The aim is to find the pressure at which Si7C3 (Imm2) has a density of 3.03 g/cm³, within 0.09 g/cm³. The density is calculated with PET-OMat-S in UPET. Calculations are available only at 0, 4, 8 and 16 GPa.

At 0 GPa, the first run yields 2.67 g/cm³. It is known that pressure raises the density. With the value so far too low, the search moves to 8 GPa, which yields 2.83 g/cm³. Drawing a straight line through the last two results gives about 18.0 GPa for the target. We use 16 GPa, the nearest available setting, and obtain 3.26 g/cm³. None of the available settings gives a result within the tolerance. The target 3.03 g/cm³ lies between the results of the neighbours 8 GPa and 16 GPa. The closer one is 8 GPa, at 2.83 g/cm³. A linear estimate places the target at about 11.7 GPa.